Biaxial strain in the (001) plane required for a given mean nearest-neighbour distance of Si (diamond)

The target is a mean nearest-neighbour distance of 2.3639 Å for Si (diamond), to within 0.0020 Å. The setting varied is biaxial strain in the (001) plane, and each run uses PBEsol in Quantum ESPRESSO. The data cover the settings -1.2, 0, +1.2 and +2.4 % and no others.

A first calculation at 0 % returns 2.3522 Å. It is known that stretching a crystal usually moves its atoms apart. With the current value too low, the next run uses +2.4 % and yields 2.3752 Å. On a straight line through the previous two results the target falls at about +1.2 %. Running at +1.2 %, the nearest setting, gives 2.3636 Å. With that, the result lies within the tolerance, and the search stops after three runs.